At what biaxial strain in the (001) plane does the mean nearest-neighbour distance of ZrHf2TiO8 (C2/m) reach 2.0150 Å, to within 0.0007 Å? We answer this with PBE calculations in VASP. Calculations are available only at -2.25, -1.5, -0.75 and 0 %, so the answer has to be one of these settings.

A first calculation at -1.5 % yields 2.0189 Å.

-2.25 % is the next choice: the value is too high, and stretching a crystal usually moves its atoms apart. It yields 2.0145 Å. We have thus reached 2.0150 Å within the tolerance, and the search finishes here.